We search for the share of Ni replaced by Fe that brings the volume per atom of Ni3C (R-3c) to 9.834 Å³. The tolerance is 0.010 Å³. All runs use PET-OMat-S in UPET. Calculations can be done for 0, 33.3, 66.7, 83.3 and 100 % and for no other setting.

First run: at 0 %, the value is 9.802 Å³. The first run at an extreme setting gave a value that was too low. This leaves settings on one side only. We therefore try 66.7 %. The result is 9.894 Å³. A straight line through the two latest points suggests 23 %. Running at 33.3 %, as close as the settings allow, gives 9.873 Å³. The target of 9.834 Å³ lies between the results for 0 % and 33.3 %. Neither result is within the tolerance. The closer one is 0 %, with 9.802 Å³. A straight line between the two results reaches the target at about 15 %.